Exercise: find the biaxial strain in the (001) plane for which the volume per atom of Ba2TiSnO6 (P4/mmm) equals 14.044 Å³ to within 0.030 Å³. We use PET-OMat-S, as implemented in UPET 0.3.1. Runs are possible only at the settings -1.5, -0.75, 0, +0.75 and +1.5 %.

A first calculation at 0 % yields 13.908 Å³.

The value so far is too low. We know that stretching a crystal usually gives it more volume. This tells us which side to search. The next setting is +1.5 %, and it gives 14.182 Å³.

The linear estimate is +0.74 %. Of the available settings, +0.75 % is nearest. It yields 14.043 Å³.

The result agrees with the target 14.044 Å³ within the tolerance. We stop after three runs.

The table that follows repeats each run described above. The runs are given in the order in which they were made.

| strain (%) | volume per atom (Å³) |
|---|---|
| 0 | 13.908 |
| 1.5 | 14.182 |
| 0.75 | 14.043 |